We wish to determine the pressure for which BeSe (NiAs type) has a lattice parameter c of 5.390 Å, allowing a tolerance of 0.006 Å. Each trial is a calculation with HISS, carried out in the unnamed code. Calculations are available only at the following settings: 0, 2, 4, 6 and 8 GPa.

We begin at 0 GPa, which yields 5.515 Å.

We know from physics that pressure usually shortens the lattice parameters. With the present value too high, the appropriate next setting is 2 GPa, and the calculation there gives 5.479 Å.

Since the last step moved toward the target without reaching it, we continue to 4 GPa, where the result is 5.446 Å.

A linear estimate from the last two results places the target near 7.4 GPa. We therefore run at 8 GPa, the nearest setting available, and obtain 5.386 Å.

This lies within the tolerance of the target, and the search ends here after four runs.